Task: find the biaxial strain in the (001) plane at which the volume per atom of ZnS (zinc blende) reaches 20.667 Å³, within 0.040 Å³. Calculations use PBE in VASP. The search is confined to -1.5, 0, +1.5 and +3 %, since runs are possible at these settings only.

At 0 %, the first calculation yields 20.179 Å³.

Status: the value is too low. It is known that stretching a crystal usually gives it more volume. Setting +1.5 % lies on the side this indicates, and its result is 20.426 Å³.

Fitting a straight line to the last two results puts the target near +3.0 %. A run at +3 %, the nearest available setting, yields 20.651 Å³.

This is within tolerance of the target, and the search ends.